We look for the pressure that brings the change in volume per atom of CaC2 (I4/mmm) to -3.2 % (tolerance 0.4 %), using PBEsol in CP2K 2026.2. Runs are possible only at 2, 4, 6 and 8 GPa.

The first run, at 6 GPa, gives -8.2 %. That is too low. One run does not show which way to go, so a second run follows at 2 GPa. It gives -3.2 %. That is within the tolerance. The search ends after two runs.